Task: find the pressure at which TiO2 (I4_1/amd) has a lattice parameter c of 9.377 Å, give or take 0.010 Å. Each run uses PBEsol in VASP. Bear in mind that the runs are limited to 0, 2.5, 5 and 7.5 GPa.

To begin, we take 0 GPa. This yields 9.564 Å.

The current value is too high. It is known that pressure usually shortens the lattice parameters. This points towards 2.5 GPa, which gives 9.469 Å.

On a straight line through the last two results, the target lies at about 4.9 GPa. At 5 GPa, the nearest available setting, we get 9.375 Å.

That is close enough to 9.377 Å. The search stops after three runs.